In this example we had 13 crystals of the Cu3Au type and wanted to find one with a longitudinal speed of sound of 4.0 km/s, within 0.1 km/s. We calculated the longitudinal speed of sound with MACE-MPA-0 in MACE, one candidate at a time.

The table below lists the mean atomic mass of each candidate, which was already known before the search.

| candidate | mean atomic mass (u) |
|---|---|
| LiPt3 | 148.0 |
| NiW3 | 152.6 |
| AlNi3 | 50.8 |
| NiCu3 | 62.3 |
| NaBi3 | 162.5 |
| MnNi3 | 57.8 |
| NiMo3 | 86.6 |
| Pd3Pt | 128.6 |
| Al3Ni | 34.9 |
| La3Al | 110.9 |
| AgPb3 | 182.4 |
| Co3Ru | 69.5 |
| TaPt3 | 191.5 |

Among crystals of the Cu3Au type, a higher mean atomic mass had mostly gone together with a lower longitudinal speed of sound in earlier results. This pattern helped us decide which candidate to try.

The first candidate was AlNi3, and its longitudinal speed of sound came out as 5.9 km/s. Too high. We moved to a crystal with a higher mean atomic mass and chose Pd3Pt, at 128.6 u. Its result was 4.2 km/s. We drew a straight line through the last two results. It reached the target at a mean atomic mass of about 137.8 u, so we took LiPt3, the closest remaining candidate at 148.0 u. It gave 4.0 km/s. Its result fell within the tolerance of the target, and we ended the search after three runs.